The aim is the share of As replaced by P that brings the lattice parameter c of AlGa4SbAs4 (Cm) to 5.805 Å, within 0.004 Å. Calculations with GFN1-xTB in tblite 0.8.0 answer this. Computations were restricted to 0, 25, 50 and 75 %.

We start at 25 %, which gives 5.772 Å. This is too low, and one run does not show which way to go, so a second run is made at 50 %. It gives 5.738 Å.

From a straight line through the last two results, the target lies at about 1 %. We run at 0 %, the nearest setting available, and obtain 5.803 Å. This meets the target within tolerance, which ends the search.